To find the biaxial strain in the (001) plane at which HfO2 (I4_1/amd) has a band gap of 4.75 eV (within 0.02 eV), I did a series of PW91 runs with ABINIT 10.8.3. The structures had already been relaxed with PBE before any of these calculations. Bear in mind that the only settings available for runs are -3, -2, -1 and 0 %.

At −1 %, the starting point, the result was 4.61 eV. Too low, then, though from one point there's no telling which way to go. I therefore did a second run at −2 %, which came out at 4.75 eV. That falls within the tolerance, so no further runs were needed.